# Finding the biaxial strain in the (0001) plane that gives CsMgCl3 (P6_3/mmc) a target mean nearest-neighbour distance

For CsMgCl3 (P6_3/mmc), the biaxial strain in the (0001) plane is varied until the mean nearest-neighbour distance comes to 2.765 Å within 0.001 Å. Runs use VASP with PBE. Runs are possible only at -0.5, 0, +0.5 and +1 %.

At 0 %, the first calculation gives 2.760 Å. The value is too low, and stretching a crystal usually moves its atoms apart. The next setting is therefore +0.5 %, with a result of 2.765 Å. This meets the target 2.765 Å within the tolerance. The search ends here, after two runs.